Consider 13 crystals that contain chlorine. Using LDA in GPAW 26.7.0, we calculate the band gap candidate by candidate until one reaches 2.9 eV within 0.2 eV. From earlier calculations we have the formation energy for each candidate. These values are shown below.

```
candidate,structure,formation energy (eV/atom)
K5TeCl3,P-62m,-1.5116
Li5CuCl6,C2/m,-1.7516
Sr4ICl7,Pm,-2.6631
K2TeCl6,Fm-3m,-1.4565
ZrCl,zinc blende,-0.4917
InCdS2Cl,P2/m,-0.6633
Cs2TeCl6,Fm-3m,-1.5573
Na2ICl,R-3m,-1.7342
K2ICl,C2/m,-1.9327
TaClF3,cubic perovskite,-2.4160
CsICl2,R-3m,-1.4451
KAuCl4,I4/mcm,-1.0593
K4IBrCl2,P2/m,-2.0006
```

For crystals that contain chlorine, earlier results indicate that formation energy and band gap mostly run against each other. A higher formation energy tends to mean a smaller value of band gap, and we let this steer the search.

We start with Cs2TeCl6, for which the calculation gives 2.3 eV. This is too low, so we turn to a crystal with a lower formation energy: Na2ICl, whose formation energy is −1.7342 eV/atom. It gives 3.0 eV. This is the crystal we were looking for, and it took two runs to find it.